# Finding the crystal among films with (010) faces with the wanted work function

The task is to pick out, from 13 films with (010) faces, one with a work function of 4.6 eV within 0.1 eV. The candidates are calculated singly with PBEsol in VASP. From previous calculations we know the mean nearest-neighbour distance for every candidate. Here they are:

| candidate | crystal structure | film | mean nearest-neighbour distance (Å) |
|---|---|---|---|
| TaWSi2Ge2(010) | Amm2 | 4.6 Å | 2.5740 |
| MgSb2(010) | P2_1/m | 6.1 Å | 2.8738 |
| CoB(010) | Cmcm | 7.1 Å | 1.9488 |
| Ni2SiGe(010) | Pmc2_1 | 5.7 Å | 2.2612 |
| FeNiPd(010) | Imm2 | 5.3 Å | 2.4790 |
| YZrPt2(010) | Amm2 | 5.3 Å | 2.7344 |
| ZrTe(010) | Pnma | 5.6 Å | 2.8063 |
| Pt3Se4S2(010) | C2/m | 3.7 Å | 2.3362 |
| FeCo(010) | Cmmm | 4.0 Å | 2.3533 |
| Ni2Pd(010) | Immm | 5.3 Å | 2.4725 |
| Pt4Si2GePb(010) | – | 12 Å, Pb at the surface | 2.4317 |
| AuPdSn8(010) | C222 | 17.3 Å | 2.7771 |
| CoNiCu(010) | Imm2 | 7.0 Å | 2.4082 |

Previous calculations on films with (010) faces show a pattern: where the mean nearest-neighbour distance is larger, the work function is mostly smaller. This steers our choice. We began with ZrTe(010), whose work function comes out at 3.8 eV. That is too low, so we moved to a crystal with a smaller mean nearest-neighbour distance: FeCo(010), at 2.3533 Å. It gives 5.0 eV. Drawing a straight line through the two latest results, the target should sit at a mean nearest-neighbour distance of roughly 2.5043 Å. Among those left, FeNiPd(010) is nearest at 2.4790 Å. Its result is 4.6 eV. This is the one we were looking for, found after three runs.